I want to find the pressure at which AgCl (rock salt) has a mean nearest-neighbour distance of 2.70 Å, within 0.01 Å. For this I use PBEsol in GPAW. The runs I have available cover 0, 1.5, 3 and 6 GPa and nothing in between.

I begin at 0 GPa, which gives 2.72 Å. So far the result is too high, and I know that pressure usually brings the atoms closer together. That points me to 1.5 GPa. It gives 2.70 Å. This is near enough to 2.70 Å, and the search is finished.